### Effective hole mass across a set of crystals that contain tantalum

The aim is to find, among 10 crystals that contain tantalum, one with an effective hole mass of 0.856 mₑ within 0.060 mₑ. Candidates are calculated one after the other with r2SCAN in VASP.

The minimum direct gap of each candidate, known from earlier calculations, is listed below.

| candidate | minimum direct gap (eV) |
|---|---|
| TaAlPb2O6 (Pmm2) | 1.889 |
| TaNbSe5 (Pmm2) | 0.892 |
| LiTaO3 (R-3c) | 3.799 |
| Ca2TaAlO6 (P4/mmm) | 2.656 |
| BaTaNO2 (P4/mmm) | 0.715 |
| Ca2TaN3 (C2/m) | 1.742 |
| TaNbAl2O8 (Immm) | 2.027 |
| Y2TaNbO8 (Immm) | 2.858 |
| La2TaNbO8 (P2) | 4.163 |
| Na2Ta4O11 (R-3c) | 4.083 |

Among crystals that contain tantalum, a larger minimum direct gap has mostly gone with a larger effective hole mass in earlier results, and the search uses this as a guide. For the first candidate, TaNbAl2O8, the effective hole mass comes out as 1.636 mₑ. The value is too high, so we turn to BaTaNO2, whose minimum direct gap is smaller at 0.715 eV. Its result is 0.313 mₑ. From a straight line through the two latest results, the target corresponds to a minimum direct gap of roughly 1.253 eV. Among the remaining crystals, TaNbSe5 (0.892 eV) is closest. Its result is 0.871 mₑ. This crystal satisfies the tolerance and is the one looked for, and the search concludes after three runs.